Among 13 crystals of space group P-6m2 that contain tellurium, a crystal with a density of 6.532 g/cm³, within 0.100 g/cm³, is sought. Candidates are calculated one after the other with rVV10 in the unnamed plane-wave code. The following table gives the mean atomic mass, already known, for each candidate.

```
candidate   mean atomic mass (u)
TaMoTe4                      131
TiMoTe4                      109
TaCoTe2Se2                   109
TiMo3Te8                     113
TaTeS                        114
WMo3Te8                      124
ZrSnTe2S2                     88
TiTeS                         69
ZnSnTe2                      110
TaFeTe2Se2                   108
NbW2MoTe8                    131
NbWTe4                       131
WSn3Te8                      130
```

Among crystals of space group P-6m2 that contain tellurium, a higher mean atomic mass has mostly been found together with a higher density in earlier results. The choice of the next candidate is guided by this. A first calculation was made for NbWTe4, giving 7.960 g/cm³. Since the result was too high, TiMoTe4 was chosen next for its lower mean atomic mass of 109 u. A value of 6.590 g/cm³ was obtained. The result matches the target, 6.532 g/cm³, and this crystal is accepted. The search is completed after two runs.